## Which of the crystals of space group Cmmm that contain molybdenum has the wanted Fermi velocity

The aim is to find, among 8 crystals of space group Cmmm that contain molybdenum, one with a Fermi velocity of 4.1 ×10⁵ m/s, within a tolerance of 0.1 ×10⁵ m/s. The calculations use LDA in GPAW and are done one candidate at a time.

Earlier calculations provide the mean nearest-neighbour distance for all candidates. They are collected here.

```
candidate  mean nearest-neighbour distance (Å)
TaMo                                      2.72
MnMo                                      2.52
VMo                                       2.58
NbMo                                      2.73
NbMo3                                     2.68
TaNbMo2                                   2.72
NbWMo2                                    2.69
TiMo3                                     2.67
```

For crystals of space group Cmmm that contain molybdenum, earlier results suggest that a larger mean nearest-neighbour distance usually comes with a higher Fermi velocity, and the search follows this. First we calculate TaNbMo2, which gives 6.6 ×10⁵ m/s. The value is too high, which points to a smaller mean nearest-neighbour distance. The next choice, VMo at 2.58 Å, yields 5.6 ×10⁵ m/s. The result lies above the target, so the search moves to a smaller mean nearest-neighbour distance. MnMo, at 2.52 Å, gives 4.0 ×10⁵ m/s. So this is the crystal that was looked for, and no further candidates need to be checked.